Our task is to locate the biaxial strain in the (0001) plane that brings the volume per atom of Ga3AsP2 (P3m1) to 20.88 Å³, within 0.05 Å³, by means of PBEsol calculations in VASP. The admissible settings for a run are -1.6, -0.8, 0, +0.8 and +1.6 %. No other values can be treated.

A first calculation at +1.6 % gives a value of 21.44 Å³. As the value found so far is too high and stretching a crystal usually gives it more volume, the search continues with 0 %. The result at this setting is 20.91 Å³. This value is close enough to 20.88 Å³, and the search is complete after two runs.